# A search over pressure for a given lattice thermal conductivity at 300 K in SrCl2 (fluorite)

To see at which pressure SrCl2 (fluorite) attains a lattice thermal conductivity at 300 K of 3.3 W/(m K), within 0.2 W/(m K), we run a sequence of calculations with PBEsol in VASP 6.6.1. The calculations are limited to a fixed set of settings, namely 0, 1.5, 3 and 4.5 GPa, and no values in between are available.

A first run at 0 GPa yields 2.8 W/(m K). The first run used a setting at one end of the available range, and its value came out too low. Only settings on one side remain, so the next run uses 3 GPa. It gives 5.0 W/(m K). With the target between the values at 0 GPa and 3 GPa, we choose 1.5 GPa, which sits between them, and get 3.9 W/(m K). No setting delivers a result within the tolerance. The target of 3.3 W/(m K) is bracketed by the adjacent settings 0 GPa and 1.5 GPa, but neither one is close enough. We therefore report 0 GPa, with 2.8 W/(m K), as the nearest, and note that a linear estimate puts the target at about 0.7 GPa.

Set out in sequence, the runs just described are as follows.

```
pressure (GPa)  lattice thermal conductivity at 300 K (W/(m K))
0                                                           2.8
3                                                           5.0
1.5                                                         3.9
```